# Choosing the biaxial strain in the (0001) plane that gives AlMo3C2 (P6_3/mmc) its target volume per atom

Problem: at which biaxial strain in the (0001) plane does the volume per atom of AlMo3C2 (P6_3/mmc) reach 12.38 Å³, to within 0.03 Å³? This is answered by calculations with PBEsol in the unnamed plane-wave code. Restrict the search to -2.4, -1.2, 0, +1.2 and +2.4 %, since these are the only settings at which runs can be carried out.

At 0 % the result is 12.22 Å³. The current result is too low. Given that stretching a crystal usually gives it more volume, +2.4 % is the sensible next choice, and it yields 12.55 Å³.

A straight line through the two latest results meets the target near +1.2 %, so the next run is at +1.2 %: 12.39 Å³. This is within the tolerance of the target, so the search ends here.